This search determines the share of Sc replaced by Al that brings the lattice parameter a of Sc2O3 (R-3c) to 4.89 Å, within 0.03 Å. Calculations use MACE-MPA-0 and are performed in MACE. Runs are available only at the following settings: 0, 25, 50, 75 and 100 %.

Starting at 50 %, the result is 5.10 Å. The value is too high, and the direction of change is not yet known. A second run at 75 % gives 4.95 Å. The change was in the right direction but too small. Continuing to 100 % gives 4.80 Å. 75 % and 100 % are neighbouring settings, and the target of 4.89 Å lies between their results. Neither result is within the tolerance. The closer one is obtained with 75 %: 4.95 Å. Linear interpolation between the two results reaches the target at about 85 %.